## Search for a target minimum direct gap among crystals that contain silicon

To find which of 11 crystals that contain silicon has a minimum direct gap of 6.5 eV within 0.2 eV, candidates are calculated singly with rSCAN in VASP. The crystal structures were relaxed beforehand with PBE. The table lists the known mean atomic mass of every candidate.

```
candidate          mean atomic mass (u)
Li2HgSi2O6 (R-3)                  33.33
ZrHfSi2O8 (P1)                    37.82
TiSiO4 (P6_3mc)                   23.32
Si7Ge (R3m)                       33.65
SiGe3 (P3m1)                      61.49
Mg3Si2SnN6 (P31m)                 27.65
SnSiO4 (P2_1)                     35.13
Si4Ge (R-3m)                      36.99
Ti2Pt2SiGe (R3m)                  97.77
SiGe (P3m1)                       50.36
SiO2 (P3_121)                     20.03
```

Earlier data on crystals that contain silicon show that the minimum direct gap is mostly smaller where the mean atomic mass is higher. This holds for crystals that contain silicon and directs the search. For SiGe3, the first candidate, the minimum direct gap comes out as 0.4 eV. Too low, so the search moves to a lower mean atomic mass. SiO2, with 20.03 u, gives 6.6 eV. This is the crystal that was looked for, and the search ends.